For CoNi4Si10 (R-3m), the aim is a mean nearest-neighbour distance of 2.3315 Å, within 0.0006 Å, by adjusting the strain along [0001] under uniaxial stress. Each run is calculated with SevenNet-0 in SevenNet. Calculations are available only at -1.5, -0.75, 0, +0.75 and +1.5 %.

The first run, at 0 %, gives 2.3285 Å.

It is known that stretching a crystal usually moves its atoms apart. As the current value is too low, the next run uses +0.75 % and gives 2.3314 Å. The search thus ends after two runs, the target of 2.3315 Å being met within the tolerance.